### Finding the pressure at which Lu2TlAg (Heusler) reaches a target density of states near the Fermi level

Sought: the pressure that brings the density of states near the Fermi level of Lu2TlAg (Heusler) to 0.79 states/eV per atom, within 0.01 states/eV per atom. Each run uses PBEsol in FLEUR MaX-R8.1. The available settings are 0, 1.5, 3, 4.5 and 6 GPa. No other setting can be run.

Starting at 0 GPa, the result is 0.69 states/eV per atom. Since the first run already used an end setting and fell short, the remaining candidates all lie on one side of it. Of these, 1.5 GPa was tried next and gave 0.71 states/eV per atom.

A straight line through the last two runs reaches the target at about 7.5 GPa. The nearest available setting, 6 GPa, gives 0.78 states/eV per atom. This is within the tolerance. The search is complete after three runs.